Here the question is which of 11 crystals of space group P4/mmm reaches a formation energy of -0.532 eV/atom, within 0.100 eV/atom. We answer it by calculating one candidate after another with PBE in GPAW.

We already know the mean atomic mass of every candidate and list it below.

| candidate | mean atomic mass (u) |
|---|---|
| TiTaAl6 | 48.8 |
| CoNiW2 | 121.3 |
| CuMo | 79.7 |
| GaH2F | 22.7 |
| LaTi2AgO6 | 43.9 |
| Mn6GePb | 76.2 |
| MnAl2Ni | 41.9 |
| Mg2CuAg | 55.0 |
| Mn2CoPd | 68.8 |
| CdPbF4 | 65.9 |
| In2CO | 64.4 |

The choice follows a trend from earlier results for crystals of space group P4/mmm: those with a higher mean atomic mass mostly have a higher formation energy.

1. A calculation for GaH2F, the first candidate, yields -0.642 eV/atom.
2. To raise the result, the next candidate is MnAl2Ni, whose mean atomic mass of 41.9 u is higher. It gives -0.465 eV/atom.

This crystal is the one the search looks for, so the search ends.